### Crystals of space group I-4 screened for mean nearest-neighbour distance

The search looks among 8 crystals of space group I-4 for one with a mean nearest-neighbour distance of 2.41 Å ± 0.02 Å. Candidates are calculated one by one with PET-OMat-S in UPET.

Already available is the mean atomic mass of every candidate, as shown below.

<table>
<tr><th>candidate</th><th>mean atomic mass (u)</th></tr>
<tr><td>ZrHfGe2O8</td><td>45.2</td></tr>
<tr><td>GaInAg2Te4</td><td>113.8</td></tr>
<tr><td>BeAu2SnS4</td><td>81.2</td></tr>
<tr><td>AlGa4As5</td><td>68.0</td></tr>
<tr><td>Ge5SnPb4</td><td>131.1</td></tr>
<tr><td>AlGa4Sb5</td><td>91.5</td></tr>
<tr><td>AlGa4P5</td><td>46.1</td></tr>
<tr><td>In2CdS4</td><td>67.2</td></tr>
</table>

For crystals of space group I-4, earlier results indicate that the mean nearest-neighbour distance is mostly larger where the mean atomic mass is higher. The choice of candidates follows this trend.

We start with Ge5SnPb4: 2.74 Å. To bring the value down, AlGa4Sb5 is chosen for its lower mean atomic mass of 91.5 u. It yields 2.69 Å. The result exceeds the target. Moving to a lower mean atomic mass, we take In2CdS4 (67.2 u), which gives 2.51 Å. From a straight line through the last two points, the target lies at a mean atomic mass of about 53.7 u, so AlGa4P5, the nearest remaining candidate at 46.1 u, is next and gives 2.38 Å. No untried candidate has a mean atomic mass between 46.1 u and 67.2 u, the range that the results and the search rule point to. The search therefore ends without a result after four runs. The closest computed value was AlGa4P5's, 2.38 Å.